**Screening crystals with the rock-salt structure by band gap**

Which of 10 crystals with the rock-salt structure has a band gap of 6.668 eV, within 0.300 eV? The band gap is calculated for one candidate at a time, with HSEsol in VASP 6.6.1. Before these calculations, the crystal structures had been relaxed with another method, PBEsol. Known beforehand is the mean atomic mass of each candidate:

```
candidate  mean atomic mass (u)
LaP                        84.9
CaTe                       83.8
RbCl                       60.5
SrS                        59.8
CsCl                       84.2
LiCl                       21.2
LaAs                      106.9
ZnO                        40.7
KCl                        37.3
NaCl                       29.2
```

The choice is guided by earlier results. In crystals with the rock-salt structure, a higher mean atomic mass mostly comes with a smaller band gap. First up: SrS, with a band gap of 3.264 eV. Below target, so the search turns to a lower mean atomic mass. NaCl has 29.2 u and gives 6.399 eV. Close enough. This is the crystal with a result near 6.668 eV, and no more candidates are needed.